**Selecting among crystals that contain titanium by shear modulus**

Among 10 crystals that contain titanium, the one with a shear modulus of 78.6 GPa, within 3.0 GPa, was sought by calculating one candidate after another with PET-OMat-S in UPET 0.3.1.

Known from earlier work, the volume per atom of each candidate appears in the table below.

```
candidate    structure  volume per atom (Å³)
TiCoRuSi6         I4mm                 14.76
Hf2Ti2N3           R3m                 12.07
TiO2              Pbcn                 10.52
Ti3CdC           Pm-3m                 15.28
SmTi2AlN        P4/mmm                 17.21
TiTaNb2C2         P3m1                 13.94
TiNb3Al2Cu6      P-3m1                 14.48
Ti3Mo2C2N3         R3m                 10.01
TiTaCoRu          P4mm                 14.65
HfTi2CrN4         Cmmm                  9.92
```

Since earlier results for crystals that contain titanium mostly pair a larger volume per atom with a lower shear modulus, candidates were chosen with this in mind. For Ti3Mo2C2N3, the first candidate, the calculated shear modulus is 133.5 GPa. Since the result lies above the target, the next candidate has a larger volume per atom. It is TiTaNb2C2, at 13.94 Å³, and it gives 79.6 GPa. This is the crystal that was sought, and the search ends here.